**Finding the pressure that gives Al6CuRu2 (C2/m) a chosen density**

The question is at which pressure the density of Al6CuRu2 (C2/m) reaches 5.908 g/cm³, within 0.020 g/cm³. Calculations with PET-OMAD-S in UPET are used to answer it. Runs can be carried out at 0, 2.5, 5 and 10 GPa, and at no other setting.

The first setting tried is 0 GPa. It gives 5.713 g/cm³. Because pressure raises the density, the search can respond to a value that is too low in a definite way. It continues with 2.5 GPa. That run gives 5.818 g/cm³. Fitting a straight line through the last two runs suggests about 4.6 GPa. At 5 GPa, the nearest available setting, the value is 5.915 g/cm³. This result is within the tolerance. No further run is needed.